ScB2 (P6/mmm): finding the strain along [11-20] under uniaxial stress that gives a chosen volume per atom

The aim here is to find the strain along [11-20] under uniaxial stress that gives ScB2 (P6/mmm) a volume per atom of 9.91 Å³, within 0.01 Å³. I ran the calculations with PBEsol in Quantum ESPRESSO. The available settings are -1, 0, +1 and +2 %. No runs are possible between or beyond these values.

I started at -1 %, which gave 9.75 Å³. At this point the result was too low. It is known that stretching a crystal usually gives it more volume, and that told me which side to search on. The next setting was 0 %, with a result of 9.83 Å³.

A linear estimate from the last two runs points to about +1.0 %. I used +1 %, the closest available setting, and it gave 9.91 Å³. Since this lies within the tolerance, no further runs were needed. The search took three runs in total.